Looking through crystals that contain molybdenum for a given formation energy

The aim is to find, among 11 crystals that contain molybdenum, a crystal whose formation energy is -0.9564 eV/atom within 0.0200 eV/atom. We calculate one candidate after another, using r2SCAN+D3(BJ) in VASP.

The table below gives the volume per atom for each candidate, as obtained in earlier calculations.

```
candidate          volume per atom (Å³)
W2MoS6 (Cm)                      17.910
WMo3Se2S6 (Imm2)                 18.554
TiTa2MoS8 (Pmm2)                 19.040
WMoSe4 (Pm)                      20.526
W2Mo2TeSe3S4 (Pm)                19.779
MoSeS (R3m)                      19.015
W2Mo2Te3Se4S (Pm)                22.028
WMoTe4 (P2_1/m)                  25.904
Mo3TeSe5 (Cm)                    21.352
WMoTeSe2S (Pm)                   21.084
W2MoSeS5 (Cm)                    18.386
```

Previous results for crystals that contain molybdenum point to a simple trend, in which those with a larger volume per atom mostly also have a higher formation energy. The choice of candidates follows this trend.

Starting with WMoSe4, we get -0.6834 eV/atom. Too high, so we move to a smaller volume per atom and try W2MoSeS5 (18.386 Å³). Its result is -0.9440 eV/atom. The value agrees with the target within the tolerance, and the search is complete after two runs.